Using MACE-MPA-0 in MACE 0.3.16, we search for the pressure at which the mean nearest-neighbour distance of MgPbSe2 (I4/mcm) equals 2.754 Å within 0.003 Å. The available runs cover 0, 1, 2 and 4 GPa, and no other settings.

The calculation at 0 GPa comes out at 2.805 Å.
So far the value is too high. Since pressure usually brings the atoms closer together, the next run uses 1 GPa, which gives 2.790 Å.
A linear estimate based on the last two runs points to about 3.4 GPa. We take the nearest available setting, 4 GPa, which gives 2.753 Å.
That is close enough to the target of 2.754 Å, and we stop after three runs.